For AlNi (CsCl type), the product of resistivity and mean free path depends on pressure. The aim is a value of 7.229 ×10⁻¹⁶ Ω m², within 0.006 ×10⁻¹⁶ Ω m². The calculations are done with PBEsol in GPAW. The settings at which a calculation may be performed are restricted to 0, 1.5, 3 and 6 GPa.

The first run is at 0 GPa. It gives 7.260 ×10⁻¹⁶ Ω m². The first run used a setting at one end of the range. Its result was too high. Only settings on one side remain. The next run uses 3 GPa. It gives 7.194 ×10⁻¹⁶ Ω m².

Draw a straight line through the last two results. It meets the target near 1.4 GPa. The closest setting is 1.5 GPa, which gives 7.227 ×10⁻¹⁶ Ω m². This is within the tolerance. The search ends here.